We looked for a crystal with a minimum direct gap of 1.50 eV, within 0.20 eV, among 10 crystals of space group Pmm2. Each candidate was calculated in turn with HSE06 in the unnamed code. The crystal structures had been relaxed beforehand with r2SCAN.

The table below lists the mean atomic mass of the candidates, which was known before the search began.

| candidate | mean atomic mass (u) |
|---|---|
| TiPbBi2O6 | 76.9 |
| KLaZr2O6 | 45.6 |
| GaIn5SbP5 | 76.7 |
| Cs2Sn2Br3Cl3 | 84.9 |
| ZrPbBi2O6 | 81.2 |
| In3As2P | 87.5 |
| KLaHf2O6 | 63.1 |
| Sc3InN4 | 38.2 |
| HfPbBi2O6 | 90.0 |
| KLaTi2O6 | 37.0 |

Among crystals of space group Pmm2, a higher mean atomic mass had mostly gone with a smaller minimum direct gap in earlier results. The choice of candidates followed this trend.

The first candidate was In3As2P, whose minimum direct gap came out at 0.66 eV.

This was too low, so a crystal with a lower mean atomic mass was taken next: TiPbBi2O6, whose mean atomic mass was 76.9 u. It gave 2.81 eV.

By a linear estimate through the last two results, the target lay at a mean atomic mass of about 83.4 u. Of those not yet calculated, Cs2Sn2Br3Cl3, at 84.9 u, came closest. It gave 1.38 eV.

It was thus the crystal that had been looked for, with a result matching the target of 1.50 eV.